## Search for a given Debye temperature among crystals of two elements

The question was which of 8 crystals of two elements had a Debye temperature of 384.9 K, within 20.0 K. The Debye temperature was calculated for one candidate at a time with r2SCAN+rVV10 in VASP. For all candidates, the mean atomic mass was known beforehand:

| candidate | structure | mean atomic mass (u) |
|---|---|---|
| CdF2 | fluorite | 50.14 |
| ScGa3 | Cu3Au type | 63.53 |
| PbS | NiAs type | 119.63 |
| ZrHg3 | Cu3Au type | 173.25 |
| CdSe | rock salt | 95.69 |
| TaB2 | P6/mmm | 67.52 |
| Si5C3 | P-43m | 22.06 |
| RuP2 | Pnnm | 54.34 |

Earlier results for crystals of two elements showed that those with a higher mean atomic mass mostly had a lower Debye temperature, and this guided the choice of candidates.

First, RuP2 was taken, giving a Debye temperature of 672.1 K. Since the value exceeded the target, the next candidate was CdSe, with a higher mean atomic mass of 95.69 u. Its result was 259.5 K. The straight line through the last two points reached the target at a mean atomic mass near 83.12 u. The next candidate was therefore TaB2, whose mean atomic mass is 67.52 u. It gave 646.1 K. After three runs, the search ended without a match. The results so far and the rule that guided the search placed the mean atomic mass of the wanted crystal between 67.52 u and 95.69 u, but none of the untried candidates fell in that range. The closest result was that of CdSe, at 259.5 K.